We search 11 crystals of space group Pmm2 that contain phosphorus for one with a minimum optical phonon frequency of 96 cm⁻¹ to within 2 cm⁻¹, running PET-MAD-S 1.6 calculations in UPET 0.3.1 one candidate at a time.

Here is the volume per atom of each candidate, as found in earlier calculations.

| candidate | volume per atom (Å³) |
|---|---|
| Sr2Li2AsP | 23.314 |
| AlGaBiP | 25.754 |
| GaSbAsP | 26.339 |
| Al2B4AsP5 | 14.577 |
| Ga2In2Bi3P | 31.714 |
| AlGa5As4P2 | 21.952 |
| Cu3AsP | 16.015 |
| GaIn3SbP3 | 26.173 |
| Mg4PTe2Br | 30.777 |
| Al4As3P | 22.307 |
| TaNb3As2P2 | 16.726 |

In earlier results for crystals of space group Pmm2 that contain phosphorus, volume per atom and minimum optical phonon frequency mostly move in opposite directions: a larger volume per atom tends to mean a lower minimum optical phonon frequency.

The first candidate is Sr2Li2AsP, with a minimum optical phonon frequency of 73 cm⁻¹. The value falls short, so we look for a smaller volume per atom. TaNb3As2P2 has 16.726 Å³ and gives 72 cm⁻¹. Against expectation, TaNb3As2P2 ends up further from the target. The volume per atom is only part of the picture, and the search continues. With the result below the target, the next choice is Al2B4AsP5, which has a smaller volume per atom of 14.577 Å³. Its result is 96 cm⁻¹. This is close enough, so the search ends with this crystal after three runs.